Using LDA in CP2K, the biaxial strain in the (10-10) plane was adjusted from run to run to bring the density of In4CdAs4S (R3m) to 5.48 g/cm³, within 0.01 g/cm³. The available settings are limited to 0, +0.5, +1 and +1.5 %.

The first run, at +0.5 %, gives 5.52 g/cm³. It is known that stretching a crystal usually lowers its density. As the value at this point was too high, +1 % was chosen next and returned 5.48 g/cm³. As this is close enough to the target of 5.48 g/cm³, no further runs were needed.